Which share of Bi replaced by P gives Ca4BiSbO (I4mm) a density of 3.89 g/cm³, within 0.07 g/cm³? Each run is a revPBE+D3(BJ) calculation in CP2K 2026.2. Runs are limited to 0, 33.3, 66.7 and 100 %.

Initial setting 100 % gives 3.38 g/cm³. First run at an extreme setting: the value is too low. All remaining settings lie on one side of it. Next is 33.3 %, with a result of 4.33 g/cm³.

From a linear estimate, the target lies at about 64 %. Running the nearest setting, 66.7 %: 3.87 g/cm³. This is within the tolerance, so the search ends.